# Finding the pressure that gives SiS2 (P3_221) the wanted lattice parameter a

Which pressure gives SiS2 (P3_221) a lattice parameter a of 5.5687 Å, within 0.0100 Å? Calculations with r2SCAN-L in VASP 6.6.1 will tell us. Here the choice is fixed in advance: a run is possible at 0, 1.5, 3 and 4.5 GPa and at no other setting.

We start at 0 GPa and get 5.7178 Å. So far the result is too high. We know that pressure usually shortens the lattice parameters. That points us to 1.5 GPa, which comes out at 5.6365 Å.

A straight line through the last two runs hits the target at about 2.8 GPa. The nearest available setting is 3 GPa, and there we get 5.5665 Å. And that does it. At 3 GPa the value is 5.5665 Å, close enough to 5.5687 Å, and it took three runs.

Now lining up the runs in the order they were made gives the following table.

```
pressure (GPa)   a (Å)
0               5.7178
1.5             5.6365
3               5.5665
```